To find the biaxial strain in the (010) plane giving MgZn3Cd2O6 (C222) a volume per atom of 13.100 Å³ (tolerance 0.005 Å³), a series of PET-MAD-S 1.6 calculations was run in UPET. Runs are limited to -1, -0.5, 0, +0.5 and +1 %.

At 0 %, the calculated value is 13.124 Å³. Stretching a crystal usually gives it more volume, and the value so far is too high. The next run accordingly uses -0.5 % and yields 13.102 Å³. This is within the tolerance, and the search ends.